**Screening crystals of space group I-4 that contain tellurium by effective hole mass**

Among 10 crystals of space group I-4 that contain tellurium, I look for one with an effective hole mass of 0.16 mₑ, allowing 0.01 mₑ either way. Each candidate is calculated separately with PBE in Quantum ESPRESSO 7.5. Earlier calculations give the band gap of each candidate, listed in the table below.

```
candidate   band gap (eV)
GaInHgTe4            0.58
AlGaAg2Te4           0.55
ZnGa2Te4             1.03
MgZnCd2Te4           1.10
CsLiTeO4             2.90
AlInCdTe4            1.24
ZnIn2Te4             0.83
ZnGaInTe4            0.89
Ga2CdTe4             1.05
Al2HgTe4             1.08
```

Earlier results on crystals of space group I-4 that contain tellurium link a larger band gap to a larger effective hole mass in most cases, and I rely on that when picking candidates.

1. My first calculation is for ZnGaInTe4, and it gives 0.20 mₑ.
2. To bring the value down, I go to a crystal with a smaller band gap: ZnIn2Te4 (0.83 eV). It gives 0.20 mₑ.
3. Since the value is too high, I choose a crystal with a smaller band gap, namely GaInHgTe4 at 0.58 eV. Its result is 0.16 mₑ.

So this is the crystal the search was after, and I stop here.